For ZrHfS4 (P-3m1), the strain along [1-100] under uniaxial stress is sought at which the mean nearest-neighbour distance equals 2.5271 Å to within 0.0010 Å. The runs use PBE+D3(BJ) in VASP. Calculations can be done at -2.4, -1.6, -0.8 and 0 % and at no other setting.

The first value, obtained at 0 %, is 2.5463 Å. It is known that stretching a crystal usually moves its atoms apart. With the current value too high, the search continues at -0.8 %, which yields 2.5397 Å. A straight line through the last two runs reaches the target at about -2.33 %. The nearest setting available is -2.4 %, which gives 2.5271 Å. The result lies close enough to 2.5271 Å, so the search stops after three runs.